This search asks which of 15 crystals of space group P-3m1 has a minimum direct gap of 0.77 eV to within 0.05 eV. Candidates are calculated one by one with WC, using GPAW. The crystal structures were relaxed beforehand with PBEsol. The known mean atomic mass of each candidate is given in the following table.

\begin{tabular}{lr}
\hline
candidate & mean atomic mass (u) \\
\hline
SrCd2P2 & 74.88 \\
K2PdC2 & 41.73 \\
Mg3Sb2 & 63.29 \\
CaBe2As2 & 41.59 \\
CaMg2N2 & 23.34 \\
ScGaN2 & 35.67 \\
Be2CdN2 & 31.69 \\
SrZn2P2 & 56.07 \\
ScInN2 & 46.95 \\
Sr2NiPtO6 & 52.50 \\
ScGaCu2O4 & 38.22 \\
MgBe2N2 & 14.07 \\
CaMg2As2 & 47.71 \\
CaBe2Sb2 & 60.32 \\
GaInCu2O4 & 46.95 \\
\hline
\end{tabular}

Earlier results for crystals of space group P-3m1 show that those with a higher mean atomic mass mostly have a smaller minimum direct gap. This guides the choice of candidates. Our first choice is SrZn2P2, with a result of 0.88 eV. Since the value is too high, we move to CaBe2Sb2, which has a higher mean atomic mass (60.32 u). The result is 1.05 eV. The rule of thumb fails for CaBe2Sb2, whose result lies further from the target. So the mean atomic mass is only part of the story, and we go on. We need a lower value, so we choose Mg3Sb2 with its higher mean atomic mass of 63.29 u. It gives 1.10 eV. The result for Mg3Sb2 moved away from the target, against the rule of thumb. So the mean atomic mass is not all that counts. We continue the search. Since the value is too high, we move to SrCd2P2, which has a higher mean atomic mass (74.88 u). The result is 0.74 eV. So this is the crystal that matches the target of 0.77 eV, and the search ends.